**Setting the density of Ba2Bi2O5 (P2_1/c) by varying the pressure**

The aim is a density of 7.798 g/cm³ for Ba2Bi2O5 (P2_1/c), within 0.030 g/cm³. The pressure required is searched for with r2SCAN in VASP. No settings other than 0, 1.5, 3 and 4.5 GPa were considered in the runs.

The search is started at 0 GPa, which gives 7.567 g/cm³. The result is too low, and pressure raises the density. The next setting is therefore 1.5 GPa, for which 7.806 g/cm³ is obtained.

With this, the tolerance is satisfied. In total, two runs were made. An interpolation between the runs gives about 1.45 GPa as the setting for exactly 7.798 g/cm³.